## Matching a target electron affinity within films that contain aluminium

The search covers 10 films that contain aluminium for an electron affinity of 1.63 eV, within 0.07 eV. Each candidate is run separately with HSE06@PBE in GPAW 26.7.0. Structures come from an earlier relaxation with r2SCAN.

The band gap of every candidate is known from earlier calculations and listed below.

```
candidate         crystal structure   film  band gap (eV)
AlN(001)                  rock salt  4.0 Å            4.1
AlGa2Sb3(11-20)                P3m1  8.8 Å            1.2
Al2CO(11-20)                  P-6m2  8.6 Å            3.3
AlGa3P2N2(010)                   Cm  5.3 Å            1.9
Al2InP3(100)                   Imm2  7.9 Å            2.2
AlP(11-20)                 wurtzite  7.7 Å            2.7
InAlN2(11-20)                   R3m  9.9 Å            1.9
AlAs(110)               zinc blende  4.0 Å            2.7
Al2GaSb2As(100)                Imm2  6.4 Å            0.8
Al2GaAs2P(11-20)               P3m1  4.0 Å            2.7
```

The choice is guided by earlier results for films that contain aluminium: a larger band gap has mostly come with a smaller electron affinity.

The first candidate, Al2CO(11-20), gives 2.44 eV. To come down, the next choice is AlN(001), whose band gap of 4.1 eV is larger. It gives 1.63 eV. With this result the search has found its crystal, after two runs.